We look for the share of Cd replaced by Hg at which ZnCd5Te3Se3 (Cm) has a density of 6.170 g/cm³. A difference of 0.100 g/cm³ is allowed. The runs use Stillinger-Weber in LAMMPS. Only a fixed set of settings can be used. These are 0, 20, 60, 80 and 100 %.

We begin with 60 % and obtain 7.011 g/cm³. The value is too high. We do not yet know the direction, so a second run is made at 80 %. The result is 7.417 g/cm³.

A straight line through the last two runs reaches the target at about 19 %. The nearest available setting is 20 %. It gives 6.195 g/cm³. This is close enough to 6.170 g/cm³. The search ends after three runs.